Goal: find which of 13 crystals of space group R-3 has a density of 7.007 g/cm³, within 0.100 g/cm³. The density is calculated for one candidate at a time with PBEsol in the unnamed code. The table gives the mean atomic mass of each candidate, known in advance.

```
candidate  mean atomic mass (u)
La2MgGeO6                  47.1
KNbO3                      36.0
ZnSnF6                     37.3
LiAuF6                     39.7
MgGeS3                     38.6
Sr3TeO6                    48.6
ZnSiO3                     28.3
MgHfF6                     39.6
La2AlGaO6                  47.1
Sc2O3                      27.6
MnSnO3                     44.3
TaNbAg2O6                  58.6
La2InFeO6                  54.4
```

Earlier results for crystals of space group R-3 show that those with a higher mean atomic mass mostly have a higher density. This guides the choice.

ZnSnF6 is calculated first and gives 4.512 g/cm³. Since the value is too low, La2InFeO6 is tried next for its higher mean atomic mass of 54.4 u. It gives 6.982 g/cm³. That matches the target of 7.007 g/cm³ within the tolerance. Search done after two runs.